At which share of Cd replaced by Mg does Cd4TeSeS2 (Pm) have an effective hole mass of 0.540 mₑ? Tolerance 0.010 mₑ. Runs use PW91 in GPAW. Before these runs, all structures were relaxed with PBEsol. Settings are limited to 12.5, 50, 87.5 and 100 %. Other values cannot be run.

At 50 % the value is 0.420 mₑ. Value too low so far. Direction unknown, so tried 87.5 %. Got 0.485 mₑ. Step helped, but too small. Continued to 100 %. Value: 0.534 mₑ. This meets the target of 0.540 mₑ. Done after three runs.